Among 11 crystals of space group Cm, we want one with a band gap of 5.40 eV, accepting a deviation of up to 0.20 eV. The candidates are run one by one with GLLB-SC in GPAW. We did not relax the structures with the same method. They had been relaxed with HSE06 before these calculations.

For each candidate we already know the mean atomic mass, as shown below.

| candidate | mean atomic mass (u) |
|---|---|
| Ge2Bi2Te5 | 133.47 |
| SiGe2Sn3N8 | 45.82 |
| Si2GeC | 35.20 |
| Mg4Te3S | 64.01 |
| Zr3SnO8 | 43.36 |
| Si2GeSn3N8 | 42.64 |
| Ga2B3N5 | 24.19 |
| Ge2Bi2S5 | 80.39 |
| TaNbO5 | 50.55 |
| Mg2ZnCdTe4 | 92.10 |
| Ge2Bi2Se5 | 106.45 |

For crystals of space group Cm, previous results suggest that the mean atomic mass and the band gap tend to move in opposite directions: a higher mean atomic mass mostly means a smaller band gap. The search makes use of this.

1. A first run for Mg2ZnCdTe4 yields 2.45 eV.
2. The target lies higher, so we went to a crystal with a lower mean atomic mass: Zr3SnO8, at 43.36 u, which gives 6.85 eV.
3. A linear estimate from the two most recent results gives a mean atomic mass of about 59.42 u. The nearest remaining crystal is Mg4Te3S, with 64.01 u, and it gives 3.90 eV.
4. The last two results define a straight line that reaches the target at a mean atomic mass of about 53.51 u. Among those left, TaNbO5 is closest (50.55 u), and its result is 5.38 eV.

That matches the target of 5.40 eV within the tolerance, and the search ends after four runs.